Goal: an effective hole mass of 0.8 mₑ, within 0.1 mₑ, among 13 crystals that contain silicon. Candidates are run singly with PBEsol in GPAW. The table lists the minimum direct gap of every candidate, taken from earlier calculations.

```json
[
  {"candidate": "ScTaSi2O8 (I-4m2)", "minimum direct gap (eV)": 3.93},
  {"candidate": "ZnSiO3 (Pnma)", "minimum direct gap (eV)": 3.73},
  {"candidate": "SiC7 (P-43m)", "minimum direct gap (eV)": 2.72},
  {"candidate": "Si5Ge (Pm)", "minimum direct gap (eV)": 0.53},
  {"candidate": "HfSiSnO6 (P1)", "minimum direct gap (eV)": 3.36},
  {"candidate": "HfSi2GeO8 (C2/m)", "minimum direct gap (eV)": 3.12},
  {"candidate": "SiSnS4 (I-4)", "minimum direct gap (eV)": 2.20},
  {"candidate": "SiGe (wurtzite)", "minimum direct gap (eV)": 0.39},
  {"candidate": "Si7Ge (Amm2)", "minimum direct gap (eV)": 0.52},
  {"candidate": "Hf2SiSnO8 (Imm2)", "minimum direct gap (eV)": 2.48},
  {"candidate": "Si2GeSnO8 (C2/m)", "minimum direct gap (eV)": 2.51},
  {"candidate": "Na2CdSiS4 (I-42m)", "minimum direct gap (eV)": 2.40},
  {"candidate": "MgSiN2 (Pna2_1)", "minimum direct gap (eV)": 4.50}
]
```

Among crystals that contain silicon, a larger minimum direct gap has mostly gone with a larger effective hole mass in earlier results. The search uses this to choose candidates. Starting with ScTaSi2O8, the calculated effective hole mass is 2.3 mₑ. The value is too high. Na2CdSiS4, whose minimum direct gap is smaller at 2.40 eV, gives 1.3 mₑ. To bring the value down, SiSnS4 (minimum direct gap 2.20 eV, so smaller) is tried: 0.8 mₑ. This is close enough to 0.8 mₑ. The crystal sought has been found after three runs.